## Target electron affinity search in films that contain gallium

Goal: among 13 films that contain gallium, find one with an electron affinity of 3.0 eV within 0.1 eV. Each candidate is calculated in turn with r2SCAN using VASP. All crystal structures had been relaxed with PBE before these calculations.

Known values of the band gap, from earlier calculations, for each candidate:

```
candidate           crystal structure                     film  band gap (eV)
GaInAsN(11-20)                   P3m1                    3.7 Å           1.63
Li2AlGaO4(010)                   C2/m                    7.2 Å           3.08
Al3GaAs3P(11-20)                  R3m                   10.0 Å           1.17
Ga5As4P(11-20)                    R3m                    8.1 Å           1.37
Ga2AsP(11-20)                    P3m1                    7.9 Å           1.83
AlGa2InO6(100)                      –  12 Å, In at the surface           2.82
AlGaO3(0001)                      R-3                   17.9 Å           4.22
GaP(110)                  zinc blende                    7.8 Å           1.55
Al3Ga2SbAs4(11-20)                R3m                    8.2 Å           1.24
Al4GaP5(100)                    I-4m2                    5.8 Å           0.69
GaN(110)                  zinc blende                    8.0 Å           1.74
Al2GaP3(010)                     Imm2                    5.8 Å           0.85
Al2Ga2InSb5(11-20)                R3m                    4.5 Å           1.40
```

Earlier results for films that contain gallium show that those with a larger band gap mostly have a smaller electron affinity. This guides the choice.

1. For Al2Ga2InSb5(11-20), the first candidate, the electron affinity is 3.8 eV.
2. Since the result exceeds the target, AlGa2InO6(100) follows, with a larger band gap of 2.82 eV, and yields 4.1 eV.
3. The result for AlGa2InO6(100) moved away from the target, against the rule of thumb, so band gap is not all that counts. The search goes on. With the value too high, AlGaO3(0001) is tried next for its larger band gap of 4.22 eV. Result: 2.7 eV.
4. Below target, so the search moves to a smaller band gap: Li2AlGaO4(010) at 3.08 eV gives 3.0 eV.

This crystal is the one sought, matching 3.0 eV. The search ends after four runs.